The question here is at which biaxial strain in the (010) plane the mean nearest-neighbour distance of Sr4ZrTi3O12 (Pmmm) comes to 2.1141 Å, to within 0.0007 Å. Calculations with PET-MAD-S 1.6 in UPET 0.3.1 are used to find it. We are restricted here to a fixed set of settings, namely -0.5, 0, +0.5 and +1 %.

The first run, at +1 %, gives 2.1188 Å.

We know that stretching a crystal usually moves its atoms apart. With the current value too high, this points to +0.5 % as the next setting, and the run there gives 2.1142 Å. Since this falls within the tolerance, the search ends after two runs.